**Searching crystals of space group C2/m for a target density**

The task is to find, among 11 crystals of space group C2/m, a crystal whose density lies within 0.2 g/cm³ of 6.2 g/cm³. Candidates are calculated one after the other with LDA in ABINIT 10.8.3. The following table lists the candidates and their mean atomic masses, which are already known.

| candidate | mean atomic mass (u) |
|---|---|
| CrBr2 | 71 |
| Te | 128 |
| Ga2O3 | 37 |
| MgSi | 26 |
| InSe | 97 |
| C | 12 |
| WP2 | 82 |
| TiO2 | 27 |
| In2Se3 | 93 |
| Zn | 65 |
| NbAs2 | 81 |

The search is guided by earlier results for crystals of space group C2/m, in which those with a higher mean atomic mass mostly also have a higher density. Starting with InSe, the calculation gives 6.6 g/cm³. The result is too high. Turning to a lower mean atomic mass, the next candidate is WP2 (82 u), which gives 9.6 g/cm³. With WP2, the result moved in the wrong direction, so the mean atomic mass does not fully determine the outcome. The search continues from here. With the value too high, a candidate with a lower mean atomic mass follows. TiO2, whose mean atomic mass is 27 u, gives 4.2 g/cm³. According to a straight line through the last two results, a mean atomic mass of about 47 u should meet the target. The closest of the remaining crystals is Ga2O3, with 37 u, which gives 6.1 g/cm³. This matches the target of 6.2 g/cm³, so the search stops with this crystal.